**Adjusting the pressure to obtain a chosen lattice parameter c for Pb2TeS (P4/nmm)**

Using the chgnet package with CHGNet 0.3.0, runs at several settings were made to find the pressure at which the lattice parameter c of Pb2TeS (P4/nmm) is 12.0519 Å, within 0.0200 Å. Only the settings 0, 1.5, 3 and 4.5 GPa were available for the runs.

At 0 GPa, the first calculation gives 12.3589 Å. Physics gives a clear hint here: pressure usually shortens the lattice parameters. With the value too high, the next setting to try was 3 GPa, and it produced 12.1149 Å. The previous step went the right way without getting far enough, and so the next run at 4.5 GPa, further on, gives 12.0554 Å. This value is sufficiently close to the target, and so no further runs were needed.